# Finding the pressure that gives TiTaO4 (Cmmm) a desired change in volume per atom

We want to find the pressure at which TiTaO4 (Cmmm) has a change in volume per atom of -4.0 %, to within 0.1 %, using PBEsol calculations in GPAW. Calculations are available only at the following settings: 2.5, 5, 7.5 and 10 GPa.

A first calculation at 5 GPa yields -2.1 %. The value is above the target, but a single run does not show the direction, so we try 2.5 GPa next and obtain -1.1 %.

From a linear estimate based on the last two runs, the target should be reached near 9.8 GPa. The closest setting we can use is 10 GPa, and it yields -4.0 %. With that, the target is met within the tolerance, and the search ends.

It is useful to see these runs side by side, so the table below repeats each of them in the order in which it was made.

| pressure (GPa) | change in volume (%) |
|---|---|
| 5 | -2.1 |
| 2.5 | -1.1 |
| 10 | -4.0 |